This section asks which biaxial strain in the (11-20) plane gives Al3Sb2As (P3m1) a density of 4.29 g/cm³, within 0.02 g/cm³. Each run is a PET-MAD-S 1.6+D3(BJ) calculation in UPET. The calculations are limited to a fixed set of settings, namely -3, -1.5, 0, +1.5 and +3 %.

The search begins at 0 %, with a result of 4.12 g/cm³. It is well established that stretching a crystal usually lowers its density. With the current value too low, the sensible next choice is -3 %, and it yields 4.29 g/cm³. This meets the tolerance, and the search ends here, having taken two runs in total.